This search targets a band gap of 2.936 eV, within 0.020 eV, for SiGeN2O (P2_1). The variable is the thickness of a film with (100) faces, and PBEsol calculations in GPAW supply each value. Only the settings 4.8, 9.6, 14.4 and 19.2 Å enter the calculations, so the answer must come from among them.

We begin at 19.2 Å and obtain 2.990 eV. With the first run at the edge of the range and its value too high, every remaining candidate lies on one side. The search turns to 14.4 Å and obtains 2.948 eV. The value now falls within the tolerance, which ends the search after two runs.